The aim was to find the biaxial strain in the (001) plane for which YIn2N3 (Immm) has a density of 7.28 g/cm³, to a tolerance of 0.01 g/cm³. Calculations were carried out with PBE in GPAW. Runs are available at -0.8, 0, +0.8 and +1.6 % and at no other settings.

An initial calculation at -0.8 % returned 7.45 g/cm³. The next setting, 0 %, was selected on physical grounds: the value so far was too high, and stretching a crystal usually lowers its density. This run gave 7.36 g/cm³. The last two results, joined by a straight line, point to about +0.71 %. A calculation at the nearest available setting, +0.8 %, gave 7.28 g/cm³. The result is within the tolerance, and no further runs were needed. In total the search took three runs.